This search asks at which biaxial strain in the (110) plane the in-plane stress of Ti2C (Fd-3m) reaches -5.424 GPa, within 0.500 GPa. PBEsol calculations in VASP 6.6.1 answer it. For this question, the data set offers runs at -1.6, -0.8, +0.8 and +1.6 % and nowhere else.

Starting at +1.6 %, the calculation gives 4.912 GPa. So far the result is too high. Because more stretching needs more tensile stress, the next run uses -0.8 % and obtains -2.607 GPa. A straight line through the two latest runs hits the target at roughly -1.70 %. At -1.6 %, the nearest available setting, the result is -5.277 GPa. With -5.277 GPa at -1.6 %, the result lies within the tolerance, and the search ends after three runs.